The candidates are 13 crystals that contain hafnium. The goal is a band gap of 4.10 eV, within 0.20 eV. Each candidate is calculated separately with LDA in VASP. The following table lists the mean atomic mass of the candidates, which is already known.

| candidate | mean atomic mass (u) |
|---|---|
| SrCaHf2O6 (Imm2) | 58.1 |
| ZrHfW2N2 (P4mm) | 110.9 |
| BaLa2HfO6 (P2_1/c) | 69.0 |
| Hf2NiRuSi2 (R-3m) | 95.5 |
| Zr2HfTaNb4W4 (Pmm2) | 137.4 |
| HfTiGe2O8 (I-4m2) | 41.6 |
| SrCaHf2O6 (I-42m) | 58.1 |
| HfVW2N2 (P4mm) | 104.2 |
| SrHfO3 (P4/mbm) | 62.8 |
| HfZn2Ga (P4/mmm) | 94.7 |
| Sr2HfPbO6 (Amm2) | 65.7 |
| BaSrHf2O6 (R3m) | 67.8 |
| HfTi7Si8 (Cm) | 46.1 |

Among crystals that contain hafnium, a higher mean atomic mass mostly goes with a smaller band gap. The search uses this to choose the next candidate.

The search begins with BaLa2HfO6, which gives a band gap of 3.71 eV.

The value falls short of the target. A crystal with a lower mean atomic mass is chosen next: SrHfO3, at 62.8 u. It gives 3.59 eV.

For SrHfO3, the value went the wrong way. The mean atomic mass alone does not determine the result. The search goes on. Since the value is too low, the next crystal needs a lower mean atomic mass. SrCaHf2O6 (Imm2) has a mean atomic mass of 58.1 u. Its calculated value is 4.05 eV.

The sought crystal has been found. No further candidates are checked.